## Controlling the lattice parameter c of Co2NiPtSi4 (Pm) through the pressure

We searched for the pressure that brought the lattice parameter c of Co2NiPtSi4 (Pm) to 5.8077 Å, within 0.0030 Å, using PBE calculations performed with CP2K. The grid of settings comprised 0, 1.5, 3, 4.5 and 6 GPa only.

The search began at 0 GPa, where the value was 5.8601 Å.

Because pressure usually shortens the lattice parameters, and the result up to that point was too high, 3 GPa was chosen next. It gave 5.8293 Å.

A linear estimate from the last two runs placed the target near 5.1 GPa, so the next run was made at 4.5 GPa, the closest available setting. It gave 5.8148 Å.

Proceeding further in the same direction, to 6 GPa, gave 5.8016 Å.

No available setting reproduced the target of 5.8077 Å within the tolerance. It lay between the results for the neighbouring settings 4.5 GPa and 6 GPa. The better of these was 6 GPa, with 5.8016 Å, and a straight line through both results crossed the target at approximately 5.3 GPa.